Among 11 crystals of space group P-6m2, we want one whose band gap comes to 0.541 eV, within 0.090 eV. The calculations use HSEsol in VASP, one candidate at a time. Before these calculations, the crystal structures had been relaxed with a different method, PBE.

We already have the mean atomic mass for all candidates, as listed here:

```
candidate  mean atomic mass (u)
SiSn                       73.4
Y2Te2S                     93.0
La2ZrS2N2                  65.9
Zn2TeSe                    84.3
Y2Te2Se                   102.4
ScAlBi2O6                  58.6
Sc3GaN4                    32.6
Y2Te2O                     89.8
Co2PI                      68.9
Y2ScAlO6                   34.6
ScGa3N4                    38.8
```

Earlier results for crystals of space group P-6m2 show that those with a higher mean atomic mass mostly have a smaller band gap. We use this to guide our choice.

We start with La2ZrS2N2. Its band gap comes out as 1.078 eV. The value is above the target. We move to a higher mean atomic mass and pick SiSn, with 73.4 u, which gives 0.488 eV. This crystal matches the target of 0.541 eV, so we are done after two runs.